Identification of a crystal with a given density among crystals of two elements

Among 14 crystals of two elements, one is sought whose density equals 5.300 g/cm³ to within 0.600 g/cm³. Candidates are calculated in turn with r2SCAN, using VASP.

Each candidate is listed below with its mean atomic mass, a quantity already known:

```
candidate     structure  mean atomic mass (u)
Hg2O              Pn-3m                139.06
TaC           NiAs type                 96.48
CuSe          rock salt                 71.26
ZrSi2          fluorite                 49.13
AuPt          CsCl type                196.03
Al3Pt              R-3m                 69.01
Si3Ge              Pmma                 39.22
FeTe          NiAs type                 91.72
ReW3             P4/mmm                184.43
Al2Ru      antifluorite                 51.68
Si7Sn                R3                 39.41
Rb3Bi          P6_3/mmc                116.35
RhIr               Pmmm                147.56
Sc2In          P6_3/mmc                 68.24
```

Within crystals of two elements, earlier calculations show that a higher density mostly accompanies a higher mean atomic mass. Candidates are chosen with this in mind.

For Hg2O, the first candidate, the calculation yields 9.899 g/cm³. The value lies above the target. The search therefore turns to TaC, whose mean atomic mass of 96.48 u is lower, and obtains 13.639 g/cm³. The result for TaC moved away from the target, contrary to the rule of thumb. The mean atomic mass is therefore not the only factor, and the search continues. A lower mean atomic mass is called for, as the last value was too high. For Si3Ge, with a mean atomic mass of 39.22 u, the calculation gives 3.144 g/cm³. Drawing a straight line through the last two points, one expects the target at a mean atomic mass of roughly 50.98 u. Al2Ru, with 51.68 u, lies nearest to this and yields 5.223 g/cm³. This value agrees with the target of 5.300 g/cm³ within the tolerance, so this crystal is the one sought.